# Screening crystals that contain iron by elastic constant C12

Search among 8 crystals that contain iron for an elastic constant C12 of 225.49 GPa within 4.00 GPa, calculating one candidate at a time with LDA in GPAW.

Volume per atom for each candidate, from earlier calculations:

```
candidate     structure  volume per atom (Å³)
MnFe2         CdI2 type                   9.8
FeNi3        Cu3Au type                  10.3
Fe2CoGe           F-43m                  10.8
VFe           CsCl type                  11.1
FeRh          CsCl type                  12.6
TaFeSb     half-Heusler                  16.5
AlFe          CsCl type                  11.2
Cs2NaFeF6         Fm-3m                  15.3
```

Earlier results for crystals that contain iron show that those with a larger volume per atom mostly have a lower elastic constant C12. This guides the choice.

Start with TaFeSb. Its elastic constant C12 is 118.36 GPa. The result is too low, so FeRh follows, its volume per atom smaller at 12.6 Å³. Result 190.99 GPa. By a straight line through the last two points, the target lies near 10.7 Å³ in volume per atom. Fe2CoGe (10.8 Å³) is nearest and gives 224.22 GPa. This crystal lies within tolerance of the target, and the search is complete.